### Which of the crystals of space group P-3m1 that contain selenium has the wanted density

There are 13 crystals of space group P-3m1 that contain selenium to choose from. The target is a density of 5.3 g/cm³, with a tolerance of 0.1 g/cm³. The candidates are calculated one after another with PBE+D3(BJ) in GPAW. The following table gives the mean atomic mass of each candidate, which is already known.

```
candidate   mean atomic mass (u)
Ga2SeS2                    56.51
Zr2TeSe3                   91.16
ZrHf2NbSe8                 97.74
Zr3Te2Se4                  93.86
Mo2Se3S                    76.81
V2Se2S                     58.38
VPt3Se8                   105.66
Hf3V2Se10                  95.14
ZrPtSe2S2                  84.73
AsSe                       76.95
TiSn2Se2S4                 63.50
Mo2TeSe3                   92.74
ZrTeSe                     99.27
```

Among crystals of space group P-3m1 that contain selenium, a higher mean atomic mass mostly goes with a higher density. This is known from earlier results. It helps us choose the next candidate.

The first candidate is Ga2SeS2. Its density comes out as 4.1 g/cm³.

This is too low. The next choice is Mo2Se3S, which has a higher mean atomic mass of 76.81 u. Its result is 6.7 g/cm³.

From the last two results, a straight line points to a mean atomic mass near 65.88 u. Among those left, TiSn2Se2S4 has the closest value, 63.50 u. The calculation gives 4.8 g/cm³.

After three runs, no matching crystal was found. The search rule and the earlier results set the expected mean atomic mass between 63.50 u and 76.81 u. However, no untried candidate has a mean atomic mass in this interval. The nearest result belongs to TiSn2Se2S4, with a value of 4.8 g/cm³.